I wanted the share of P replaced by Sb at which LiZnP (half-Heusler) has an effective hole mass of 0.123 mₑ, to within 0.003 mₑ. To find it, I ran PBEsol in SIESTA 5.4.2. I have 0, 25, 50, 75 and 100 % to choose from when setting up runs, and nothing in between.

At 100 % the result is 0.115 mₑ.

The next run uses 50 % and gives 0.130 mₑ. I chose it because the first run, made at the extreme setting, gave a result that was too low, so only settings on one side were left.

From a linear estimate over the last two runs, the target should be near 73 %. The nearest setting I can use is 75 %: 0.123 mₑ.

The target of 0.123 mₑ is met within the tolerance, and the search stops.